Calculations with PBEsol, done in GPAW 26.7.0, are used to find the strain along [010] under uniaxial stress at which the minimum direct gap of GeSnO4 (Cmmm) comes to 0.861 eV, within a tolerance of 0.010 eV. For reference, the available settings are -3, -1.5, 0, +1.5 and +3 %, and no others.

A first run is made at −3 %. The result is 1.069 eV. A value above the target at the outermost setting leaves settings on one side only. The next, −1.5 %, yields 0.998 eV.

A linear estimate based on the two most recent runs points to about +1.4 %. Running at the nearest setting, +1.5 %, gives 0.861 eV. With this, the target of 0.861 eV is reached within the tolerance, and no further runs are needed.